Which of 10 crystals of space group I-4 has a formation energy of -1.68 eV/atom, within 0.10 eV/atom? The formation energy is calculated with MACE-MPA-0+D3(BJ) in MACE 0.3.16, one candidate at a time. The mean atomic mass is already known for each candidate:

```
candidate    mean atomic mass (u)
SiGePb2O8                      54
BaSrZrTiO6                     46
GeSnO4                         43
Hg2GeSnAs4                    112
ZrHfTiSiS8                     50
Ca2SiGeN4                      30
GaTlCu2S4                      66
ZrHfTiSiSe8                    81
Al4GaAs5                       55
Zr2SiGeO8                      34
```

The candidates are crystals of space group I-4. Earlier results for crystals of space group I-4 indicate that a higher mean atomic mass mostly comes with a higher formation energy, and this guides which candidate is tried. First candidate: GaTlCu2S4, giving -0.47 eV/atom. Too high: the search moves to a lower mean atomic mass, choosing GeSnO4 (43 u). The result is -1.67 eV/atom. The search stops here, since this crystal meets the target. Total: two runs.